## A search by effective hole mass among crystals of space group I-42m

Which of these 10 crystals of space group I-42m has an effective hole mass of 1.2 mₑ, within 0.1 mₑ? Each candidate is calculated in turn, with r2SCAN in VASP. Each candidate has a known minimum direct gap from earlier work. The values are these:

```
candidate   minimum direct gap (eV)
ZrHf2SnS8                       1.6
ZrHf2SnSe8                      1.1
ZnAg2GeS4                       1.0
CdCu2SiTe4                      0.7
MgZn3O4                         1.8
ZrHf2SnO8                       4.5
CdAg2SiTe4                      0.6
Li2AgPSe4                       2.0
LuScIn2O6                       2.3
LuScAl2O6                       3.5
```

Among crystals of space group I-42m, earlier results link the two properties. When the minimum direct gap is larger, the effective hole mass is mostly larger. The choice follows this.

The search begins with ZrHf2SnO8, whose effective hole mass is 1.6 mₑ.

Since the result is too high, the next candidate has a smaller minimum direct gap. This is LuScIn2O6, with 2.3 eV. Its result: 0.8 mₑ.

From the last two results, a straight line gives a minimum direct gap of about 3.4 eV. The candidate LuScAl2O6, at 3.5 eV, is nearest. It gives 1.2 mₑ.

The tolerance is met, so this is the crystal we wanted.